### Worked example: the pressure at which GaAs (Pa-3) reaches a given lattice parameter a

The task is to find the pressure at which GaAs (Pa-3) has a lattice parameter a of 6.9626 Å, within 0.0060 Å. Each trial is a PBEsol calculation in GPAW. We are restricted to the settings 0, 1, 2 and 4 GPa, since runs are possible at these and at no others.

The first run, at 2 GPa, gives 6.8961 Å.

Our value is too low at this stage. Since pressure usually shortens the lattice parameters, the next setting to try is 0 GPa, and it gives 6.9589 Å. This meets the target of 6.9626 Å within the tolerance, and the search ends after two runs.